For ZnCu (CsCl type), the pressure is sought at which the electron mean free path at 300 K comes to 19.2 nm, within 0.3 nm. Each run is a calculation with PBEsol in the unnamed plane-wave code. The set of settings at which calculations were possible is limited to 0, 4, 8 and 12 GPa.

The search begins at 0 GPa, where the value obtained is 16.5 nm. A value that is too low at an extreme setting leaves only one direction open. Accordingly, 4 GPa was examined next, and it gave 18.4 nm. The direction was correct but the step too small. A further run at 8 GPa yields 19.9 nm. No available setting meets the target. The target of 19.2 nm lies between the results for the neighbouring settings 4 GPa and 8 GPa, yet neither result falls within the tolerance. The closer of the two is 8 GPa, with 19.9 nm. Linear interpolation between them reaches the target at approximately 6.1 GPa.